The question for Ba2LaNbO6 (C2/m) is which strain along [010] under uniaxial stress gives a static permittivity of 48.1 within 0.6. Runs with r2SCAN+D3(BJ) in the unnamed plane-wave code settle it. The setting can take the values -1, 0, +1 and +2 %, and runs at intermediate settings are not possible.

At 0 %, the first result is 44.4. This is too low, and one run does not show which way to go. A second run at +2 % gives 53.3. A straight line through the last two runs reaches the target at about +0.8 %. The nearest available setting is +1 %, which gives 47.8. With this, the target is met and the search is complete.